### Screening crystals of space group I-4m2 for a set maximum zone-centre phonon frequency without LO shift

Using MACE-MPA-0+D3(BJ) in MACE 0.3.16, we calculate the maximum zone-centre phonon frequency without LO shift of 12 crystals of space group I-4m2, one at a time, until we find one at 577.0 cm⁻¹ within 20.0 cm⁻¹.

Here are the values of mean nearest-neighbour distance for the candidates, known from earlier calculations.

\begin{tabular}{lr}
\hline
candidate & mean nearest-neighbour distance (Å) \\
\hline
Mg2Zn3O5 & 1.98 \\
ScTaSi2O8 & 1.71 \\
Al3AsP2 & 2.38 \\
AlGa4P5 & 2.36 \\
ScTaO4 & 2.00 \\
In3AsP2 & 2.58 \\
LuNbSi2O8 & 1.72 \\
ZrTiO4 & 2.00 \\
YNbSi2O8 & 1.73 \\
ZrHfO4 & 2.08 \\
ZrSiO4 & 1.84 \\
ScNbSi2O8 & 1.71 \\
\hline
\end{tabular}

Earlier results for crystals of space group I-4m2 show that those with a larger mean nearest-neighbour distance mostly have a lower maximum zone-centre phonon frequency without LO shift. We use this to guide the choice among the candidates. Our first calculation is for YNbSi2O8, with a result of 1013.9 cm⁻¹. That is too high, so next we take a crystal with a larger mean nearest-neighbour distance: AlGa4P5, whose mean nearest-neighbour distance is 2.36 Å. It gives 445.5 cm⁻¹. The result is below the target. We therefore move to a smaller mean nearest-neighbour distance and try ZrHfO4 (2.08 Å), which gives 569.1 cm⁻¹. This crystal matches the target of 577.0 cm⁻¹, so the search ends after three runs.